## Crystals that contain cobalt: search by mean nearest-neighbour distance

This page follows a search among 10 crystals that contain cobalt for a mean nearest-neighbour distance of 2.439 Å, within 0.030 Å. Each candidate gets its own r2SCAN calculation in the unnamed plane-wave code.

The table lists the mean atomic mass of each candidate, which is already known.

```
candidate     structure  mean atomic mass (u)
Sc4Co7Ge6         Im-3m                  60.5
Co3Ni5Si3Ge5         Pm                  57.4
CoNiSi2            P2_1                  43.4
TiCoF6            Fm-3m                  27.6
NbCo2Mo            Cmmm                  76.7
Al2CoNi5         I4/mmm                  50.8
Nb6CoRh           P-4m2                  89.9
TiAl3Co4          Im-3m                  45.6
Co2C               Pnnm                  43.3
CoW              P4/mmm                 121.4
```

The choice of candidates follows earlier results for crystals that contain cobalt, in which those with a higher mean atomic mass mostly show a larger mean nearest-neighbour distance.

We begin with TiAl3Co4 and obtain a mean nearest-neighbour distance of 2.481 Å. We need a lower result, so we take Co2C, with a lower mean atomic mass of 43.3 u. The calculation gives 1.882 Å. The result is too low. Next comes CoNiSi2, whose mean atomic mass is higher at 43.4 u, and it yields 2.312 Å. The search ends here without a match. The results so far and the search rule place the wanted crystal at a mean atomic mass between 43.4 u and 45.6 u, but none of the untried candidates falls in that range. The closest result is that of TiAl3Co4, at 2.481 Å.